For LiF (rock salt), we look for the pressure that gives a shear modulus of 68.78 GPa, accepting a deviation of 2.00 GPa. The runs are done with Quantum ESPRESSO at the PBE level. Keep in mind that calculations are possible at 0, 5, 10, 15 and 20 GPa and at no other settings.

The starting point is 0 GPa, with a result of 46.74 GPa.

The first run used a setting at one end of the available range, and its result came out too low. Only settings on one side are left to try, so the next run uses 10 GPa. It gives 67.53 GPa.

That is close enough to the target, and no further run is needed.